Searching crystals of space group P-3m1 for a target density

We search 12 crystals of space group P-3m1 for a density of 2.7 g/cm³, within 0.3 g/cm³, calculating one candidate at a time with PBE in VASP 6.6.1.

We already know the mean atomic mass of every candidate, so we list it here:

<table>
<tr><th>candidate</th><th>mean atomic mass (u)</th></tr>
<tr><td>Al2W3</td><td>121.10</td></tr>
<tr><td>Ag</td><td>107.87</td></tr>
<tr><td>GaSi3S2</td><td>36.35</td></tr>
<tr><td>LiPb2</td><td>140.45</td></tr>
<tr><td>Al2BH</td><td>16.45</td></tr>
<tr><td>Al4Pt</td><td>60.60</td></tr>
<tr><td>Sc2InN3</td><td>41.13</td></tr>
<tr><td>Cu3O2</td><td>44.53</td></tr>
<tr><td>Cs</td><td>132.91</td></tr>
<tr><td>Mg2C3</td><td>16.93</td></tr>
<tr><td>SnBi5O2</td><td>149.45</td></tr>
<tr><td>Sn2C</td><td>83.14</td></tr>
</table>

Among crystals of space group P-3m1, a higher mean atomic mass mostly goes with a higher density, judging by earlier results. That guides our choice here.

1. Our first calculation, for GaSi3S2, gives a density of 3.4 g/cm³.
2. That is too high, so we pick a crystal with a lower mean atomic mass: Mg2C3, at 16.93 u, which gives 3.0 g/cm³.

This crystal meets 2.7 g/cm³, and we need to look no further.